Adjusting the biaxial strain in the (001) plane to bring Mg4VN4 (P-43m) to a target strain normal to the plane

The task is to find the biaxial strain in the (001) plane for which the strain normal to the plane of Mg4VN4 (P-43m) equals −0.59 %, allowing 0.10 %. Runs are done with MACE-MPA-0 in MACE 0.3.16. We are restricted to -2.4, -1.2, +1.2 and +2.4 %. Any other setting cannot be run.

Run 1, at −1.2 %, gives 0.66 %. As the value is too high and a crystal that is stretched in a plane usually gets thinner across it, the search moves to +1.2 %. This gives −0.64 %. This is close enough to −0.59 %, so the search ends here, after two runs. The runs, interpolated, would give exactly −0.59 % at about +1.11 %.